Question: what biaxial strain in the (001) plane gives Ga3Sb2As (Imm2) a volume per atom of 28.283 Å³, within 0.030 Å³? The runs below use MACE-MPA-0 as implemented in MACE. Available settings: 0, +0.8, +1.6 and +2.4 %. Calculations at other settings are not possible.

I start at 0 % and obtain 27.711 Å³.

My current result is too low, and stretching a crystal usually gives it more volume. I therefore chose +0.8 % and obtained 27.914 Å³.

Fitting a straight line to the last two runs, I expect the target near +2.25 %. The run at +2.4 %, the nearest option, gives 28.279 Å³.

This meets the target within the tolerance, which ends the search after three runs.

I summarise all of these runs in the following table, in the order made.

| strain (%) | volume per atom (Å³) |
|---|---|
| 0 | 27.711 |
| 0.8 | 27.914 |
| 2.4 | 28.279 |